The aim is to find the share of Zr replaced by Hf at which ZrTaN2 (P-6m2) has a density of 14.694 g/cm³, within 0.200 g/cm³. Each run is a PET-OMAD-S calculation in UPET. A run can be set up at 0, 33.3, 66.7 and 100 %, but not at any other setting.

Starting at 0 %, the calculation gives 11.311 g/cm³. The first result, from a setting at the edge of the range, falls short of the target. What is left lies on one side of that setting. The run with 66.7 % follows, and its result is 13.643 g/cm³. A straight line through the last two runs reaches the target at about 97 %. The nearest available setting is 100 %, which gives 14.821 g/cm³. That meets the target within the tolerance, so the search finishes with three runs.

The runs above are gathered in one table, in the order of calculation.

```
share replaced (%)  density (g/cm³)
0                            11.311
66.7                         13.643
100                          14.821
```